We look for the share of Cl replaced by Br at which Cs2CdPbCl6 (P4/mmm) has a band gap of 2.12 eV, within 0.02 eV, and run HSE06@PBE calculations in GPAW 26.7.0 to find it. A relaxation with PBE provides the crystal structures for these calculations. Only 0, 33.3, 50, 83.3 and 100 % are available as settings for the runs.

Our first run uses 0 % and returns 2.88 eV. We begin at the edge of the range and get a value that is too high. This leaves one direction open, so we continue with 33.3 % and obtain 2.72 eV. Since the last step helps but is too small, we go on to 50 % and obtain 2.48 eV. A straight line through the last two points meets the target at roughly 75 %. At 83.3 %, the nearest setting, we get 2.18 eV. We keep going the same way and try 100 %, which gives 2.12 eV. This meets the target of 2.12 eV within the tolerance, which ends the search after five runs.